Target: density of Sc2GeTe2Se2 (I-4m2) equal to 5.29 g/cm³ within 0.01 g/cm³, varying biaxial strain in the (001) plane. Method PBEsol, code GPAW. The setting can only take the values -0.75, 0, +0.75 and +1.5 %.

The initial calculation at 0 % gives 5.37 g/cm³.

Current result: too high. Stretching a crystal usually lowers its density, so the correction points one way, and +1.5 % is the next run. It gives 5.22 g/cm³.

A straight line through the last two runs hits the target at about +0.80 %. The nearest available setting is +0.75 %, which gives 5.29 g/cm³.

The target was 5.29 g/cm³, and this result is within the tolerance, which ends the search.